At which biaxial strain in the (001) plane does the mean nearest-neighbour distance of AgHgAsS3 (Cc) reach 2.3696 Å, within 0.0007 Å? Calculations with PBE in GPAW answer this. Calculations can be done for -1, -0.5, 0, +0.5 and +1 % and for no other setting.

We start at 0 %. The result is 2.3737 Å.

The current value is too high. The next setting follows from physics, because stretching a crystal usually moves its atoms apart. We choose −1 %. It yields 2.3663 Å.

Drawing a straight line through the last two results gives about −0.55 %. The nearest setting we can use is −0.5 %. There the value is 2.3700 Å.

This is within the tolerance of the target, 2.3696 Å. The search ends here, after three runs.